## Matching a target mean nearest-neighbour distance within crystals that contain tin

Among 11 crystals that contain tin, we searched for one with a mean nearest-neighbour distance of 2.4617 Å, within 0.0400 Å, calculating the mean nearest-neighbour distance with rev-vdW-DF2 in VASP for one candidate at a time.

The following table contains the mean atomic mass of all candidates, which was known in advance.

```
candidate           mean atomic mass (u)
TaPtSnS6 (P3m1)                       76
Sn4Sb3AsTe8S2 (Cm)                   111
Sn4Te4SeS3 (P3m1)                     97
ZnSnTe2 (P4mm)                       110
K2SnAs2S6 (P-3)                       49
GeSnSb4Te5S3 (Cm)                    101
MgGe2SnO4 (I4mm)                      44
RuSnN2 (R3m)                          62
VGeSnC (P3m1)                         64
Au2SnPbS5 (P3m1)                      98
SnPb3Se4 (P4mm)                      132
```

Earlier results for crystals that contain tin showed that those with a higher mean atomic mass mostly had a larger mean nearest-neighbour distance. This trend guided the choice of candidates. First, 2.0583 Å was obtained for MgGe2SnO4. The result fell short of the target, so a candidate with a higher mean atomic mass was calculated next. For TaPtSnS6, with 76 u, the result was 2.4864 Å. The search among crystals ended here, as this candidate matched the target within the tolerance.